At what strain along [001] under uniaxial stress does the minimum direct gap of LiBO2 (P2_1/c) come to 9.629 eV, to within 0.009 eV? I looked for it with GLLB-SC, run in GPAW 26.7.0. I took structures that had already been relaxed with PBEsol. The runs are limited to -2.25, -1.5, -0.75 and 0 %.

The first run, at −0.75 %, gives 9.688 eV.
That lies above the target. A second run at 0 % was needed to find the direction. It gives 9.634 eV.
This is close enough to 9.629 eV. The search ends after two runs.